AlN (wurtzite): setting the minimum direct gap by changing the biaxial strain in the (0001) plane

For AlN (wurtzite), the biaxial strain in the (0001) plane is changed until the minimum direct gap is 5.27 eV, within 0.04 eV. All runs are done with r2SCAN+D4 in VASP. Only the values -1.2, 0, +1.2 and +2.4 % can be sampled in the calculations.

We start at +2.4 %. The result is 4.49 eV. Run one used the outermost setting, and the value came out too low. The remaining settings are all on one side. The search moved to 0 %. This run gave 5.01 eV. From a straight line through the last two points, the target lies at about -1.2 %. The run at -1.2 % gives 5.27 eV. At -1.2 %, the value is 5.27 eV. This meets the target of 5.27 eV. The search took three runs.

The runs are collected in the table that follows, in the order they were carried out.

```json
[
  {"strain (%)": 2.4, "minimum direct gap (eV)": 4.49},
  {"strain (%)": 0, "minimum direct gap (eV)": 5.01},
  {"strain (%)": -1.2, "minimum direct gap (eV)": 5.27}
]
```